Finding the biaxial strain in the (110) plane that gives Mn2Al (I4/mmm) the wanted in-plane stress

Goal: find the biaxial strain in the (110) plane at which Mn2Al (I4/mmm) has an in-plane stress of 4.142 GPa, give or take 0.500 GPa. Method: r2SCAN in the unnamed code. Calculations were possible at -1, -0.5, +0.5 and +1 %, and at no other settings.

At -1 % the result is -4.878 GPa. The value so far is too low. Since more stretching needs more tensile stress, the next run goes to +0.5 %, which gives 2.256 GPa. The last two runs, joined by a straight line, hit the target at roughly +0.90 %. +1 % is the nearest setting I can use, and it gives 4.387 GPa. That meets the target of 4.142 GPa within the tolerance. The search is finished.